Lattice parameter c of WS3 (P6/mmm) as a function of pressure

At which pressure does the lattice parameter c of WS3 (P6/mmm) reach 4.685 Å, within 0.003 Å? Calculations with SevenNet-0 in SevenNet answer this. The available settings are limited to 0, 1, 2, 3 and 4 GPa.

Starting at 0 GPa gives a value of 4.703 Å. It is known that pressure usually shortens the lattice parameters. The value so far being too high, 2 GPa was chosen next and gave 4.671 Å.

A straight line through the last two runs reaches the target at about 1.1 GPa. The nearest available setting, 1 GPa, gives 4.687 Å. The target of 4.685 Å is met within the tolerance, and the search is complete.